I wanted to find out which of 12 crystals that contain lanthanum had a volume per atom of 19.5 Å³, within 0.4 Å³. The candidates were calculated one at a time with MACE-MPA-0 in MACE 0.3.16.

For all candidates, the mean atomic mass was already available, as shown in the table.

| candidate | mean atomic mass (u) |
|---|---|
| La2MoSbSe2 (P-4m2) | 108.9 |
| La4Y2O9 (C2/m) | 58.5 |
| La2CdSiO6 (R-3) | 51.4 |
| LaTaSn2O6 (C2/m) | 65.3 |
| LaNi2SiSn (I4mm) | 80.6 |
| LaYGa2O6 (I-42m) | 46.3 |
| La2YAlO6 (C2/m) | 49.0 |
| La2LuYO6 (Pm) | 63.8 |
| LaSc2SbO6 (R32) | 44.7 |
| La2Cu2Ag (P4/mbm) | 102.6 |
| LaTi2BiO6 (R32) | 54.0 |
| LaCoAgGe2 (I-4m2) | 90.2 |

Among crystals that contain lanthanum, a higher mean atomic mass had mostly come with a larger volume per atom in earlier results, so this trend was followed when picking candidates.

1. For the first candidate, La2Cu2Ag, the volume per atom was 23.8 Å³.
2. The value was too high. The next candidate therefore had a lower mean atomic mass: LaNi2SiSn, with 80.6 u, which gave 18.8 Å³.
3. A linear estimate from the last two results placed the target at a mean atomic mass of about 83.7 u. The nearest candidate left was LaCoAgGe2 (90.2 u), which gave 19.3 Å³.

This crystal was therefore the one sought, found after three runs.